For GaInP2 (P-4m2), we look for the biaxial strain in the (001) plane that brings the strain normal to the plane to -2.30 %, within 0.20 %. Each run uses GFN1-xTB in tblite 0.8.0. The settings we can actually compute are -2, -1, +1 and +2 %, and that is the full list.

At -2 %, our first calculation gives 2.20 %. Right now we are too high. Here the physics helps: a crystal that is stretched in a plane usually gets thinner across it. That points us to -1 %, which gives 1.10 %.

A straight line through the last two runs hits the target at about +2.1 %. The nearest setting we can use is +2 %, and it gives -2.25 %. That is within the tolerance, so we stop here after three runs.